The question here is which of 12 crystals that contain lanthanum has a maximum zone-centre phonon frequency without LO shift of 739.7 cm⁻¹, within 20.0 cm⁻¹. The maximum zone-centre phonon frequency without LO shift is calculated with PBE in the unnamed code, one candidate at a time. Here is the mean nearest-neighbour distance of each candidate, as known from earlier calculations:

<table>
<tr><th>candidate</th><th>structure</th><th>mean nearest-neighbour distance (Å)</th></tr>
<tr><td>La2SbClF2</td><td>P4mm</td><td>2.75</td></tr>
<tr><td>LaAgO2</td><td>P6_3/mmc</td><td>2.15</td></tr>
<tr><td>KLaTi2O6</td><td>Fm-3m</td><td>2.13</td></tr>
<tr><td>LaTe</td><td>rock salt</td><td>3.24</td></tr>
<tr><td>BaLaCu2O6</td><td>P4/mmm</td><td>2.12</td></tr>
<tr><td>CaLaFe2O6</td><td>Fm-3m</td><td>2.07</td></tr>
<tr><td>KLaHf2O6</td><td>P4/mmm</td><td>2.23</td></tr>
<tr><td>LaScAl2O6</td><td>P-3m1</td><td>1.95</td></tr>
<tr><td>NaLaTi2O6</td><td>P4/mmm</td><td>2.10</td></tr>
<tr><td>LaScAl2O6</td><td>P2_1/c</td><td>1.88</td></tr>
<tr><td>La2Al2InSb</td><td>Imm2</td><td>2.89</td></tr>
<tr><td>LaTi2AuO6</td><td>P4/mmm</td><td>2.11</td></tr>
</table>

For crystals that contain lanthanum, earlier results suggest that the mean nearest-neighbour distance and the maximum zone-centre phonon frequency without LO shift mostly move in opposite directions: a larger mean nearest-neighbour distance tends to mean a lower maximum zone-centre phonon frequency without LO shift. I chose the candidates with this in mind.

I started with LaScAl2O6 (P-3m1), which gave 820.8 cm⁻¹. That is too high, so the next candidate has a larger mean nearest-neighbour distance: NaLaTi2O6, with 2.10 Å. It gave 748.5 cm⁻¹. That matches the target of 739.7 cm⁻¹ within the tolerance, so this is the crystal I was looking for. It took two runs to find it.